For ZrHf4CN4 (Imm2), the aim is a mean nearest-neighbour distance of 2.2394 Å, within 0.0020 Å. The question is what biaxial strain in the (001) plane gets there, and MACE-MPA-0 calculations in MACE answer it. Not every setting is open to calculation. Runs can be carried out at -2.4, -1.6, -0.8 and 0 % only.

The search opens at 0 %, with a result of 2.2555 Å.

The result so far is too high, and physics points the way: stretching a crystal usually moves its atoms apart. Moving accordingly to -1.6 % gives 2.2347 Å.

The runs at -1.6 % and 0 % enclose the target, so the search moves to -0.8 %, between them, where the value is 2.2465 Å.

The two neighbouring settings -1.6 % and -0.8 % straddle the target of 2.2394 Å, but neither result is close enough to count. The smaller miss belongs to -1.6 %, with 2.2347 Å. Joining the two results with a straight line puts the target at about -1.28 %.